**Finding the share of Si replaced by Ge at which W2MoSi6 (Immm) reaches a given lattice parameter b**

At what share of Si replaced by Ge does the lattice parameter b of W2MoSi6 (Immm) reach 7.8699 Å, to within 0.0030 Å? We answer this with calculations using SevenNet-0 in SevenNet. We are restricted to the settings 0, 5.56, 8.33 and 16.67 %, and no other runs can be performed.

At 5.56 %, the starting point, the result is 7.8905 Å. Because the value is too high and one point fixes no direction, we take a second point at 0 %, where we find 7.8682 Å.

This is within the tolerance of the target, so the search ends here. By interpolation between the runs, the exact target of 7.8699 Å corresponds to about 0.42 %.